The aim is to find the share of Zn replaced by Mg at which the volume per atom of ZnSiN2 (Pna2_1) comes to 10.58 Å³, within 0.02 Å³. Calculations with PET-OMAD-S in UPET are used for this. Runs can be carried out at the following settings only: 0, 25, 50, 75 and 100 %.

The first run, at 50 %, gives 10.46 Å³. Too low. With one run only, the direction is unclear, and a second run at 100 % is made. It yields 10.67 Å³. The last two runs, joined by a straight line, point to about 79 %. At 75 %, the nearest setting available, the result is 10.57 Å³. The target is 10.58 Å³, and this result falls within the tolerance. The search ends after three runs.